# Identification of a crystal with a specified Debye temperature among crystals that contain sodium

This search concerns 11 crystals that contain sodium, of which one with a Debye temperature within 10 K of 218 K is to be found. Each candidate is evaluated separately in VASP with PBEsol. The table below lists the volume per atom of the candidates, as determined in earlier calculations.

\begin{tabular}{lrr}
\hline
candidate & structure & volume per atom (Å³) \\
\hline
Na2MgSeS & I2\_12\_12\_1 & 26.0 \\
NaLi2Y3S6 & C2/m & 20.5 \\
Na2HCl & P4/mmm & 19.3 \\
Na3AsS4 & P-42\_1c & 21.4 \\
Na3LiH4 & Pm-3m & 12.5 \\
Na3LiF4 & Pm-3m & 11.5 \\
CsNa3Cl4 & Pm-3m & 29.4 \\
Na3SbS4 & I-43m & 22.4 \\
K3NaI4 & Pm-3m & 40.9 \\
NaAuTe & P6\_3/mmc & 26.1 \\
NaAgH2O2 & Pma2 & 10.2 \\
\hline
\end{tabular}

The choice of candidates is guided by earlier results for crystals that contain sodium, in which a larger volume per atom mostly goes with a lower Debye temperature. A first calculation for NaAuTe gave a Debye temperature of 153 K. Being below the target, the result points to a smaller volume per atom. For Na3SbS4 (volume per atom 22.4 Å³), the calculation gave 176 K. A straight line through the last two results put the target at a volume per atom of about 15.6 Å³. Of the remaining candidates, Na3LiH4 came nearest (12.5 Å³) and gave 593 K. A linear estimate from the last two points places the target near a volume per atom of 21.4 Å³. The closest remaining candidate is Na3AsS4, at 21.4 Å³, which yielded 212 K. The value falls within the tolerance, so the search was stopped at this crystal.